Finding the pressure at which the minimum direct gap of BaTiO3 (cubic perovskite) is 3.631 eV, within 0.007 eV, took several B3LYP calculations in Quantum ESPRESSO 7.5, which I describe below. The geometries come from an earlier relaxation with r2SCAN, not from these calculations. I should add that I can only run the calculations at 0, 4, 8, 12 and 16 GPa and at nothing in between.

The first run, at 16 GPa, gave 3.735 eV. With the first run at the very end of the range and its value too high, there was just one direction left to go. 8 GPa came next and gave 3.686 eV. The last two runs, joined by a straight line, point to about -1.0 GPa. I ran the nearest setting available, 0 GPa, which came out at 3.618 eV. The results at 0 GPa and 8 GPa lie on either side of the target, so I ran 4 GPa, which sits between them. It came out at 3.654 eV. No setting reached the target in the end. 0 GPa and 4 GPa are neighbours among the available settings, and 3.631 eV lies between their results, yet neither result falls within the tolerance. The closer of the two is 0 GPa, with 3.618 eV, and a straight line between them reaches the target at about 1.4 GPa.